Finding the pressure that gives SiGeO4 (Fmmm) the wanted band gap

We want to find the pressure at which SiGeO4 (Fmmm) has a band gap of 4.3 eV, give or take 0.1 eV. To find it, we run PBE+D3 in VASP 6.6.1. The structures weren't relaxed again. They had been relaxed with PBE before. Runs exist for 0, 3, 6 and 12 GPa. Those are the only settings we can pick from.

The first run, at 0 GPa, gives 3.5 eV. So the opening run was at the edge of the range, and it gave too low a value. There is no room to go further out, which means every remaining candidate is on one side. We take 3 GPa next and get 3.8 eV. A linear estimate from the last two points puts the target near 8.0 GPa. So we go to 6 GPa, the closest available setting, and get 4.0 eV. Using a straight line through the two latest runs, we'd expect the target at about 10.5 GPa. We run the nearest setting, 12 GPa, and get 4.3 eV. That is within the tolerance, so the search ends here, after four runs.

The runs from the steps above are collected in the table below, in order.

```
pressure (GPa)  band gap (eV)
0                         3.5
3                         3.8
6                         4.0
12                        4.3
```